We ask which of 15 crystals that contain arsenic has a minimum direct gap of 0.74 eV, within 0.09 eV. We compute the minimum direct gap for one candidate at a time with MS2 in GPAW.

Known values of the volume per atom, from earlier calculations, are listed for each candidate in the table.

| candidate | volume per atom (Å³) |
|---|---|
| Ga2AsP (P3m1) | 21.8 |
| Al2GaAs3 (P3m1) | 23.0 |
| TiRhAs (half-Heusler) | 16.7 |
| Al2AsP (R3m) | 21.7 |
| Al2AsP (P-4m2) | 21.7 |
| KSnAs (P6_3mc) | 31.3 |
| AlAs (wurtzite) | 23.0 |
| BeSiAs2 (I-42d) | 18.9 |
| AlInAs2 (P-4m2) | 25.3 |
| Al3InAs4 (P-43m) | 24.1 |
| CaMgAsCl (Pmm2) | 24.4 |
| LiMgAs (half-Heusler) | 19.5 |
| BAs (zinc blende) | 13.6 |
| Ga4SbAs3 (P-43m) | 24.3 |
| BaLiAs (P-6m2) | 27.0 |

Earlier results for crystals that contain arsenic show that a larger volume per atom mostly goes with a smaller minimum direct gap. This trend guides the choice of candidates. We compute Al3InAs4 first and obtain 1.82 eV. Since the value is above the target, we try BaLiAs, with a larger volume per atom of 27.0 Å³. This gives 0.83 eV. The target, 0.74 eV, is thus met by this crystal. In total the search took two runs.